The question is which of 11 crystals of space group Imm2 has a minimum direct gap of 1.20 eV, within 0.10 eV. I calculated the minimum direct gap for one candidate at a time, with HSE06 in VASP 6.6.1. The crystal structures had been relaxed beforehand with PBEsol, a different method from the one used here.

Each candidate's mean atomic mass is already available. I list them below.

```
candidate    mean atomic mass (u)
LuScAl2O6                    37.0
Cd5TeSe4                    100.6
Sn2Pb4P2O13                  63.6
Zn2HgS3                      71.3
AlIn2Sb2P                    88.5
Al2GaSb2P                    66.4
TiSnPb2O6                    67.7
Hg3Pb2Te4Se                 160.6
TaNbAl2O8                    38.0
GaB2P3                       30.7
In3SbAsP                     95.4
```

I went by a trend seen in earlier results for crystals of space group Imm2. Those with a higher mean atomic mass mostly have a smaller minimum direct gap.

1. LuScAl2O6 came first. Its minimum direct gap is 5.63 eV.
2. That is too high. So the next candidate has a higher mean atomic mass: Cd5TeSe4, at 100.6 u. It gives 1.31 eV.
3. Too high, so I picked Hg3Pb2Te4Se, whose mean atomic mass is higher at 160.6 u. Its result is 1.22 eV.

That settles it, after three runs in total.